# Control of the mean nearest-neighbour distance of SiGe2Sn (Cm) by the strain along [100] under uniaxial stress

Which strain along [100] under uniaxial stress gives SiGe2Sn (Cm) a mean nearest-neighbour distance of 2.484 Å, within 0.001 Å? Runs with GFN1-xTB in tblite settle the question. Calculations are available only at the following settings: -1, 0, +1 and +2 %.

The first run, at +1 %, gives 2.487 Å.
The value so far is too high. Since stretching a crystal usually moves its atoms apart, the next run uses 0 %, which gives 2.483 Å.
With this value inside the tolerance, the search is complete after two runs.
Interpolation between the runs places exactly 2.484 Å at about +0.25 %.